Tuning the in-plane stress of In2SbP (R3m) by biaxial strain in the (0001) plane

Using VASP 6.6.1 with PBE, we change the biaxial strain in the (0001) plane for In2SbP (R3m) until its in-plane stress lies within 0.2 GPa of -2.0 GPa. Only -2, -1, +1 and +2 % are available as settings for the runs.

Starting point: -1 %, giving -1.0 GPa. So far the result is too high, and more stretching needs more tensile stress. The search therefore moves to -2 % and obtains -2.0 GPa. The result is close enough to -2.0 GPa, and the search ends here.